**Selecting among films that contain silver by surface energy**

This section identifies which of 13 films that contain silver reaches a surface energy of 1.091 J/m² to within 0.020 J/m². Each candidate is calculated in turn with EAM in LAMMPS 22 Jul 2025. Earlier calculations give the mean nearest-neighbour distance for every candidate, as listed in the following table.

| candidate | crystal structure | film | mean nearest-neighbour distance (Å) |
|---|---|---|---|
| TaCo2Ag(110) | Heusler | 6.4 Å | 2.5555 |
| AgAu6(001) | C2/m | 19.1 Å | 2.8039 |
| AgPd3(100) | I4/mmm | 7.8 Å | 2.7268 |
| Al2CuAg2(010) | Immm | 3.9 Å | 2.7233 |
| Cu3AgPt2(010) | Amm2 | 3.7 Å | 2.5951 |
| AlAg3(100) | Pmmn | 4.6 Å | 2.7891 |
| AgAu3Pd2(100) | C2/m | 11.6 Å | 2.7699 |
| AlAg8(100) | I4/mmm | 12.8 Å | 2.8363 |
| CuAg(001) | C2/m | 12.9 Å | 2.6251 |
| Ti2Ag(110) | I4/mmm | 10.4 Å | 2.8806 |
| AgAu2Pt3(010) | Amm2 | 8.3 Å | 2.6569 |
| AgAu4(10-11) | R-3m | 5.0 Å | 2.7062 |
| CoAg(11-20) | R-3m | 6.8 Å | 2.5668 |

The choice of candidates follows a trend from earlier results for films that contain silver: a larger mean nearest-neighbour distance mostly comes with a lower surface energy.

AlAg3(100) is calculated first and gives a surface energy of 0.944 J/m².

Since the result falls short of the target, the next candidate has a smaller mean nearest-neighbour distance. This is AgPd3(100) (2.7268 Å), which gives 1.434 J/m².

The linear estimate from the last two results places the target near a mean nearest-neighbour distance of 2.7704 Å. The closest remaining candidate is AgAu3Pd2(100), at 2.7699 Å, which yields 1.103 J/m².

It is the crystal that was looked for, and the search ends here.